Target: a mean nearest-neighbour distance of 2.4528 Å ± 0.0300 Å, among 11 crystals that contain germanium. Each mean nearest-neighbour distance is calculated individually with PBE in VASP 6.6.1.

The candidates and their known mean atomic masses are listed here.

```
candidate   structure  mean atomic mass (u)
AuGe2SbTe5       P3m1                 122.4
MgZnGeO4         Imma                  32.3
BaHgGeSe4        Ama2                 103.8
HfSi2GeO8        P2/m                  36.3
WGeO5            I4mm                  48.1
GeSn6C5          P31m                  70.4
HfGe2SnO8       I-4m2                  47.5
NiPdGe2        Pmn2_1                  77.6
GePb2C         P6_3mc                 124.8
MnNiRhGe        F-43m                  72.3
Si2GeSn2C3        R3m                  50.3
```

Among crystals that contain germanium, a higher mean atomic mass has mostly gone with a larger mean nearest-neighbour distance in earlier results. The search uses this to pick candidates. The search begins with AuGe2SbTe5, whose mean nearest-neighbour distance is 2.9493 Å. That is too high, so a crystal with a lower mean atomic mass comes next: NiPdGe2, with a mean atomic mass of 77.6 u. It gives 2.4399 Å. The search therefore ends here, with this crystal as the one sought.